Target: a shear modulus of 121.4 GPa for ScIn3O6 (R3), within 3.0 GPa, to be reached by adjusting the share of In replaced by Al. Runs use PBEsol in VASP. The settings open to us are limited to 0, 33.3, 66.7 and 100 %.

A first calculation at 33.3 % yields 77.3 GPa. Too low. With one point the direction is unknown, so the next run is at 66.7 %, giving 101.5 GPa.

By a straight line through the last two points, the target lies at about 94 %. The run at 100 %, the closest setting available, gives 120.0 GPa. Close enough to 121.4 GPa, and the search stops here.